## The pressure at which MgO (rock salt) reaches the target minimum direct gap

This search looks for the pressure at which the minimum direct gap of MgO (rock salt) equals 5.891 eV, with a tolerance of 0.020 eV. The calculations are done with r2SCAN in VASP. Runs can be performed at 0, 1.5, 3 and 6 GPa and at no other settings.

Starting at 0 GPa, the calculation returns 5.729 eV. A value too low at the extreme setting leaves settings on one side only. Of these, 3 GPa comes next. Its result is 5.901 eV. This is within the tolerance, and the search ends. By interpolation between the runs, the value of exactly 5.891 eV falls at about 2.83 GPa.